### Searching indium-doped crystals for a target change in volume per atom

Among 10 indium-doped crystals, we seek one whose change in volume per atom is 2.4 %, within 0.1 %. Calculations with HSE06 in the unnamed plane-wave code check the candidates one at a time. The distance to the site's neighbours of every candidate is already known from earlier calculations. Here they are.

```
candidate  crystal structure                      defect  mean distance to neighbours (Å)
Cu3Au             Cu3Au type  In-doped, cell of 32 atoms                             2.70
BaMgAgGe2              I-4m2  In-doped, cell of 45 atoms                             2.84
GeSn4Te5                  I4  In-doped, cell of 40 atoms                             3.18
Al2Ru                   Fddd  In-doped, cell of 48 atoms                             2.71
NiSi                   P2_13  In-doped, cell of 32 atoms                             2.57
LiTaO3                   R3c  In-doped, cell of 40 atoms                             2.11
HgSe             zinc blende  In-doped, cell of 32 atoms                             2.64
TiAg                  P4/nmm  In-doped, cell of 32 atoms                             2.96
Mo3Sn                  Pm-3n  In-doped, cell of 32 atoms                             2.83
BiFeO3                   R3c  In-doped, cell of 40 atoms                             2.15
```

Earlier results for indium-doped crystals show a pattern. Those with a larger distance to the site's neighbours mostly have a smaller change in volume per atom. This guides the choice of the next candidate.

The search begins with In-doped BaMgAgGe2. The calculation gives 1.1 %. That is too low. So the next crystal should have a smaller distance to the site's neighbours. We pick In-doped NiSi, with 2.57 Å. It gives 2.4 %. The result is within the tolerance of the target value. This crystal is the answer.